Adjusting the biaxial strain in the (0001) plane to obtain a chosen density for AlW3C2 (P6_3/mmc)

To find the biaxial strain in the (0001) plane at which AlW3C2 (P6_3/mmc) has a density of 13.50 g/cm³, within 0.02 g/cm³, a series of LDA calculations was run in GPAW 26.7.0. Only the settings 0, +0.75, +1.5 and +2.25 % were available for the runs.

The first run, at 0 %, gives 13.83 g/cm³. At this point the result is too high. It is known that stretching a crystal usually lowers its density. This points the search toward +0.75 %, where the value is 13.72 g/cm³. A straight line through the last two runs reaches the target at about +2.25 %. The nearest available setting is +2.25 %, which gives 13.50 g/cm³. The result lies within the tolerance, and the search is complete after three runs.

For reference, the runs described so far are listed below in the order of calculation.

| strain (%) | density (g/cm³) |
|---|---|
| 0 | 13.83 |
| 0.75 | 13.72 |
| 2.25 | 13.50 |